This section finds the pressure giving LuAuGe (P6_3mc) a volume per atom of 18.698 Å³, within 0.090 Å³, using r2SCAN calculations in the unnamed code. No runs are provided outside the set 0, 4, 8 and 12 GPa.

The first run, at 12 GPa, gives 18.163 Å³.

8 GPa is chosen next. The value so far is too low, and pressure lowers the volume per atom. The run with 8 GPa gives 18.660 Å³. This is within the tolerance, and the search ends.